Calculations with PBE in GPAW are used to find the thickness of a film with (001) faces at which the density of states near the Fermi level of Fe2Ni (I4/mmm) comes to 1.020 states/eV per atom, within 0.008 states/eV per atom. For this question, results can be obtained at 5.5, 11.1, 16.6 and 22.2 Å only.

A first run was made at 11.1 Å, giving 0.934 states/eV per atom. The result is too low. Since one run does not show which way to go, a second run was made at 16.6 Å, giving 0.886 states/eV per atom. The next run was made on the other side, at 5.5 Å, because the last step had gone the wrong way. It gave 1.018 states/eV per atom. This agrees with the target of 1.020 states/eV per atom within the tolerance. The search is therefore completed, after three runs.